Selection of a crystal with a required formation energy from crystals that contain zirconium

From a set of 13 crystals that contain zirconium, a crystal with a formation energy of -1.9758 eV/atom (tolerance 0.1000 eV/atom) is sought. The calculations are carried out with r2SCAN in VASP 6.6.1, for one candidate at a time. Previous calculations give the following values of the mean nearest-neighbour distance for the candidates.

\begin{tabular}{lrr}
\hline
candidate & structure & mean nearest-neighbour distance (Å) \\
\hline
ZrHfGe2O6 & Amm2 & 1.940 \\
ZrTaSiGe & Pmmm & 2.675 \\
Zr5CdPb3 & P6\_3/mcm & 2.966 \\
Zr5Ge3PbC3 & P3m1 & 2.362 \\
ZrTiGe2O6 & P4/mmm & 2.103 \\
Zr2Pd12Si3Ge & P-6 & 2.594 \\
ZrV3Rh12 & Im-3m & 2.653 \\
Sr2ZrPbO6 & I4/m & 2.197 \\
Zr3V2N5 & Immm & 2.211 \\
BaCaZr2O6 & Cmmm & 2.205 \\
ZrHfW2Mo2 & Imm2 & 2.833 \\
Zr3HfTi2N6 & Amm2 & 2.187 \\
Zr2SiGeO8 & I-4 & 1.790 \\
\hline
\end{tabular}

In earlier results for crystals that contain zirconium, those with a larger mean nearest-neighbour distance have, for the most part, a higher formation energy. The selection of candidates takes this into account. Zr2Pd12Si3Ge is taken as the starting candidate, and its formation energy is found to be -0.6332 eV/atom. With the value too high, Zr3V2N5 is chosen next for its smaller mean nearest-neighbour distance of 2.211 Å. The calculation returns -1.6723 eV/atom. A straight line through the last two results puts the target at a mean nearest-neighbour distance of about 2.099 Å. Among the remaining candidates, ZrTiGe2O6 comes nearest, with 2.103 Å, and it gives -2.1492 eV/atom. Linear estimation from the two latest results points to a mean nearest-neighbour distance near 2.142 Å. The remaining candidate closest to this is Zr3HfTi2N6 (2.187 Å), for which the result is -1.9453 eV/atom. This is close enough to the target of -1.9758 eV/atom, and the search concludes with this crystal after four runs.